For ZrWC2 (P-6m2), we ask which biaxial strain in the (0001) plane gives a strain normal to the plane of 0.361 %, with a tolerance of 0.070 %, and answer it with revPBE runs in GPAW. Runs can be performed at -2, -1, +1 and +2 %, but not at any intermediate setting.

We start at +1 %, which gives −0.318 %. So far the value is too low. We know that a crystal that is stretched in a plane usually gets thinner across it, so the search continues with −1 % and obtains 0.340 %. This matches the target of 0.361 % within the tolerance, so the search ends.